Among 9 crystals of space group C2/m, I searched for one with a Debye temperature of 407.9 K, within 9.0 K. The calculations used PET-OMat-S in UPET 0.3.1, one candidate per run. The volume per atom of every candidate is already known from earlier calculations. I have listed them below.

```
candidate    volume per atom (Å³)
HfMo2N3                      10.7
Ni2Cu3                       11.3
HfW2Si6                      14.5
Al3In5P8                     20.0
TaIr5                        15.0
Fe3Te4                       19.9
Mn3CrCo4Ge4                  12.3
Co3Ni2Si10                   12.9
NiCu4                        11.5
```

The choice was guided by earlier results for crystals of space group C2/m. In those, a larger volume per atom mostly came with a lower Debye temperature.

1. I started with Mn3CrCo4Ge4, which gives 389.6 K.
2. The value is too low. Next came NiCu4, with a smaller volume per atom of 11.5 Å³. That gives 378.1 K.
3. The rule of thumb doesn't hold for NiCu4. Its result moved away from the target, so volume per atom is not the whole story. Since the value is below the target, the next choice is HfMo2N3, whose volume per atom is smaller at 10.7 Å³. The result is 608.8 K.
4. A straight line through the last two results puts the target at a volume per atom of about 11.4 Å³. Ni2Cu3 comes nearest among those left, at 11.3 Å³. It gives 408.8 K.

That matches the target of 407.9 K. The search ends with this crystal, after four runs.